### Finding the biaxial strain in the (001) plane that gives NbCoRuMo (Pmmm) a target volume per atom

We want the volume per atom of NbCoRuMo (Pmmm) to come to 14.536 Å³, give or take 0.020 Å³, and we look for the biaxial strain in the (001) plane that does this. Each run is a PBE calculation in VASP. The available settings are -2.4, -1.2, 0, +1.2 and +2.4 %, and no others can be used for a run.

We begin with -1.2 %, which gives 14.334 Å³. The current value is too low, and since stretching a crystal usually gives it more volume, we choose 0 % for the next run. It yields 14.441 Å³. From the last two runs, a straight line suggests +1.1 %. We take the nearest available setting, +1.2 %, and obtain 14.533 Å³. This matches the target of 14.536 Å³ within the tolerance, so the search stops after three runs.

For reference, all of these runs are collected here in the order they were carried out.

```
strain (%)	volume per atom (Å³)
-1.2	14.334
0	14.441
1.2	14.533
```